**Searching crystals of space group P4/mmm for a target elastic constant C11**

This section searches 11 crystals of space group P4/mmm for one whose elastic constant C11 is 377.6 GPa, within 8.0 GPa. Each candidate is calculated in turn with PBEsol in VASP 6.6.1. Earlier calculations give the following mean nearest-neighbour distance for each of the candidates.

| candidate | mean nearest-neighbour distance (Å) |
|---|---|
| ZrVC2 | 2.19 |
| Co2NiIr | 2.48 |
| VWSi2Ge2 | 2.62 |
| Ti3Pd5 | 2.64 |
| ZrVSi2 | 2.55 |
| InCuAg2 | 2.80 |
| Ti2TaAl5 | 2.76 |
| TaAlPt2 | 2.68 |
| AlFe3Co2 | 2.43 |
| Al4Co2NiPt | 2.48 |
| Lu3InN4 | 2.32 |

Since earlier results for crystals of space group P4/mmm show that those with a larger mean nearest-neighbour distance mostly have a lower elastic constant C11, the mean nearest-neighbour distance of each candidate offered a guide to where its elastic constant C11 would lie.

1. For the first candidate, Al4Co2NiPt, the calculated elastic constant C11 is 305.3 GPa.
2. The result lies below the target. The next candidate therefore has a smaller mean nearest-neighbour distance: Lu3InN4, at 2.32 Å, which gives 378.1 GPa.

The target is reached with Lu3InN4, at 378.1 GPa. In total, two runs were made.